A volume per atom of 12.80 Å³, within 0.01 Å³, is targeted for Ta7WSi2C6 (Cm) by varying the strain along [001] under uniaxial stress. All runs were made in VASP 6.6.1 with PBE. Calculations can be carried out at -1.6, -0.8, 0, +0.8 and +1.6 % only.

The initial run was done at 0 % and yields 12.77 Å³. The value so far is too low. Since stretching a crystal usually gives it more volume, the next run uses +1.6 %, which gives 12.83 Å³. From a straight line through the two most recent results, the target should be met near +0.80 %. The run was made at +0.8 %, the nearest possible setting, giving 12.80 Å³. That lies within the tolerance, and no further runs were needed.